At what biaxial strain in its plane is the mean nearest-neighbour distance of GeSe (single layer) equal to 2.512 Å, within 0.001 Å? PET-OMAD-S calculations in UPET 0.3.1 give the answer. The available settings are -2, -1, 0, +1 and +2 %, and no others can be run.

The search starts at +1 %, with a result of 2.506 Å.

Too low. One point gives no direction, so the next run is at −1 %, with 2.512 Å.

This is within the tolerance of the target, so the search ends.